I was looking for one among 9 crystals of space group I4/mmm that contain tungsten with a density of states near the Fermi level of 0.68 states/eV per atom, to within 0.02 states/eV per atom. Each candidate was calculated in turn in GPAW 26.7.0 using PBE. The mean nearest-neighbour distance of each candidate was already known from earlier calculations:

```
candidate  mean nearest-neighbour distance (Å)
Hg3W                                     2.929
W2Ge                                     2.731
V2WC3                                    2.061
WSi2                                     2.616
Ta2WC3                                   2.210
Al3W                                     2.715
Ti2WC3                                   2.151
Re2W                                     2.699
Hf2WC3                                   2.229
```

I relied on a trend seen in earlier results for crystals of space group I4/mmm that contain tungsten: a larger mean nearest-neighbour distance mostly came with a higher density of states near the Fermi level.

The first candidate was W2Ge, and its density of states near the Fermi level came out as 0.83 states/eV per atom.

Too high, so I moved to a smaller mean nearest-neighbour distance and tried WSi2, whose mean nearest-neighbour distance is 2.616 Å. The result was 0.09 states/eV per atom.

A straight line through the last two results put the target at a mean nearest-neighbour distance of about 2.708 Å. Of the crystals left, Al3W came nearest (2.715 Å), and it gave 0.68 states/eV per atom.

The result was within the tolerance, so the search among the crystals ended here after three runs.